### Screening point defects in crystals that contain arsenic by change in volume per atom

Which of 12 point defects in crystals that contain arsenic has a change in volume per atom of −3.39 %, within 0.20 %? The change in volume per atom is calculated for one candidate at a time, with PBE in VASP 6.6.1. We start from earlier calculations. They give the following distance to the site's neighbours for the candidates.

```
candidate    crystal structure                                                               defect  mean distance to neighbours (Å)
SrZn2As2                 P-3m1                                           Te-doped, cell of 30 atoms                           2.8669
Al4AsP3                    R3m                                            C-doped, cell of 32 atoms                           2.0159
K5Sr2As3                I4/mmm                                           Te-doped, cell of 30 atoms                           3.8267
Al3Ga2SbAs4                R3m                                           Cd-doped, cell of 30 atoms                           2.6382
CuAgAs2Te2              Pmn2_1                                           Se-doped, cell of 24 atoms                           2.5930
In4As3P                  P-42m  Sn-doped, +1.6% biaxial strain in the (001) plane, cell of 32 atoms                           2.8026
Al2AsP                   P-4m2                                            O-doped, cell of 32 atoms                           2.0971
MnNiCu2As2              P2_1/m                                                               25% Sb                           2.7231
GaIn3As4                 P-43m                                           Pb-doped, cell of 32 atoms                           2.8192
Al4SbAs3                  Amm2                                                               25% Ge                           2.4669
Mg2CuAgAs2               P-4m2                                           Pb-doped, cell of 24 atoms                           2.9167
GaIn4Sb3As2                R3m                                           Mg-doped, cell of 30 atoms                           2.7146
```

For point defects in crystals that contain arsenic, earlier results help. When the distance to the site's neighbours is larger, the change in volume per atom is mostly larger as well. The choice follows this trend.

First up: Te-doped K5Sr2As3, with a change in volume per atom of 2.08 %.

That is too high. So a crystal with a smaller distance to the site's neighbours comes next: Pb-doped GaIn3As4, whose distance to the site's neighbours is 2.8192 Å. It gives 2.71 %.

For Pb-doped GaIn3As4, the value went the wrong way. So distance to the site's neighbours alone does not decide the result. We continue. We are above the target and move to a smaller distance to the site's neighbours: C-doped Al4AsP3, at 2.0159 Å, yields −4.06 %.

Linear estimate: distance to the site's neighbours near 2.0954 Å. Of the remaining crystals, O-doped Al2AsP is closest (2.0971 Å). The calculation gives −3.30 %.

It meets the tolerance. This crystal is the answer, found after four runs.